For ZnCdSe2 (P3m1), the biaxial strain in the (0001) plane is sought at which a mean nearest-neighbour distance of 2.5484 Å is obtained, with a tolerance of 0.0010 Å. All runs were carried out with PBE in GPAW. The settings accessible to the calculations are restricted to 0, +1.2, +2.4 and +3.6 %.

The search is started at +1.2 %, which yields 2.5563 Å. The last value was found to be too high. This points to the side of 0 %, because stretching a crystal usually moves its atoms apart, and a value of 2.5482 Å was obtained with that setting. The result therefore agrees with the target of 2.5484 Å within the tolerance, so no further runs were made. In total, two runs were required.